### The strain along [001] under uniaxial stress at which Ba2ZrNbO6 (P4/mmm) reaches a given mean nearest-neighbour distance

At which strain along [001] under uniaxial stress does the mean nearest-neighbour distance of Ba2ZrNbO6 (P4/mmm) reach 2.208 Å, within 0.002 Å? Calculations with PET-MAD-S 1.6 in UPET 0.3.1 answer this. For this question the available settings are -4.5, -3, -1.5 and 0 %, and the answer must be drawn from among them.

The first run, at -4.5 %, gives 2.196 Å. The value so far is too low. Since stretching a crystal usually moves its atoms apart, the next setting lies on the side that corrects this, and it is -1.5 %. It gives 2.222 Å. Drawing a straight line through the last two results, we expect the target at about -3.1 %. The closest setting we can use is -3 %. It gives 2.208 Å. That is within the tolerance, and the search stops here.